The task is to pick, from 11 crystals of space group Cm that contain nitrogen, a crystal whose band gap is 2.567 eV, give or take 0.100 eV. Each candidate is calculated in turn with PBEsol, using Quantum ESPRESSO 7.5.

For each candidate, the mean nearest-neighbour distance is already known from earlier calculations. The table that follows lists them.

```
candidate,mean nearest-neighbour distance (Å)
Al5GaP4N2,2.10
Ta2V3CN4,2.08
NaLiGe4N6,1.89
Al2Ga3BN6,1.80
Al5BP3N3,1.95
Ta3Nb2N5,2.21
In2SbN,2.33
WMoP3N,2.05
MgGe2SnN4,1.91
ZnGe2SnN4,1.90
YSc5InN7,2.23
```

Let us use what is already known about crystals of space group Cm that contain nitrogen. For these crystals, earlier results show that a larger mean nearest-neighbour distance mostly comes with a smaller band gap, and this helps us decide which candidate to try.

1. We start with ZnGe2SnN4, whose band gap comes out as 0.187 eV.
2. Since the value is too low, a crystal with a smaller mean nearest-neighbour distance is chosen next. This is Al2Ga3BN6, with 1.80 Å, and it gives 2.981 eV.
3. Since the value exceeds the target, the next candidate should have a larger mean nearest-neighbour distance. The calculation for NaLiGe4N6, whose mean nearest-neighbour distance is 1.89 Å, gives 2.524 eV.

We can stop here: this crystal meets the target of 2.567 eV.